## Searching germanium-doped crystals that contain arsenic for a target substitution energy

The question is which of 13 germanium-doped crystals that contain arsenic has a substitution energy of 1.404 eV, to within 0.070 eV. We answer it with PBEsol calculations in VASP, one candidate at a time.

Earlier calculations provide the change in volume per atom for every candidate, as the following table shows.

\begin{tabular}{lrrr}
\hline
candidate & crystal structure & defect & change in volume (\%) \\
\hline
Na3AsS4 & I-43m & Ge-doped, cell of 32 atoms & -0.778 \\
GaIn5As5P & P3m1 & Ge-doped, cell of 36 atoms & -0.036 \\
Al2In4Sb3As3 & P3m1 & Ge-doped, cell of 36 atoms & -1.524 \\
Al2InAs3 & C222 & Ge-doped, cell of 24 atoms & 0.338 \\
GaIn3As4 & Amm2 & Ge-doped, cell of 32 atoms & 0.029 \\
Ag3As & P6\_3cm & Ge-doped, cell of 24 atoms & -0.518 \\
Ga2InAs3 & Imm2 & Ge-doped, cell of 30 atoms & -0.028 \\
Al4InAs2P3 & Imm2 & Ge-doped, cell of 30 atoms & 0.218 \\
Al5GaSb2As4 & Cm & Ge-doped, cell of 24 atoms & 0.954 \\
Al4Sb3As & P-43m & Ge-doped, cell of 32 atoms & -1.388 \\
AlGa2As3 & P3m1 & Ge-doped, cell of 24 atoms & 0.172 \\
Al2GaAs2P & P3m1 & Ge-doped, cell of 24 atoms & 0.316 \\
GaPd5As & P4/mmm & Ge-doped, cell of 28 atoms & 0.180 \\
\hline
\end{tabular}

For germanium-doped crystals that contain arsenic, earlier results link a larger change in volume per atom to a higher substitution energy in most cases, which directs the search.

1. A first calculation for Ge-doped GaPd5As gives 0.641 eV.
2. To bring the value up, we select Ge-doped Al5GaSb2As4, whose change in volume per atom of 0.954 % is larger, and obtain 1.421 eV.

With this result, the search finds the crystal that matches the target of 1.404 eV.